### Which of the crystals of space group I-4m2 has the wanted elastic constant C12?

Here the question is which of 12 crystals of space group I-4m2 reaches an elastic constant C12 of 42.3 GPa, give or take 2.0 GPa. The elastic constant C12 is computed for one candidate at a time, with MACE-MPA-0+D3(BJ) in MACE. For each candidate, the formation energy is available from earlier calculations:

| candidate | formation energy (eV/atom) |
|---|---|
| Al3AsP2 | -0.532 |
| ScTaSi2O8 | -3.162 |
| AlGa4P5 | -0.446 |
| Ga3AsP2 | -0.377 |
| RbInH4 | -0.102 |
| ZrHfSiGeO8 | -3.080 |
| LaTaSiGeO8 | -2.810 |
| LaTaSi2O8 | -3.080 |
| ZrHfTiSiO8 | -3.368 |
| In3AsP2 | -0.181 |
| YNbSi2O8 | -3.064 |
| Mg2Zn3O5 | -2.077 |

For crystals of space group I-4m2, earlier results suggest that the elastic constant C12 is mostly lower where the formation energy is higher. We use this as a guide.

First, LaTaSi2O8 is calculated, with a result of 60.9 GPa. Because the last result is too high, the next choice is Mg2Zn3O5, a crystal with a higher formation energy (-2.077 eV/atom). It gives 73.8 GPa. The result for Mg2Zn3O5 moved away from the target, against the rule of thumb, so the formation energy is not the only factor. We continue the search. Since the result is above the target, the next candidate should have a higher formation energy. We choose RbInH4 (-0.102 eV/atom), which gives 16.5 GPa. Since the result is below the target, the next candidate should have a lower formation energy. We choose Al3AsP2 (-0.532 eV/atom), which gives 49.3 GPa. From a straight line through the two most recent results, the target corresponds to a formation energy of about -0.440 eV/atom. The closest remaining crystal is AlGa4P5 (-0.446 eV/atom), with a result of 41.9 GPa. The result is within the tolerance, so this is the crystal we were looking for.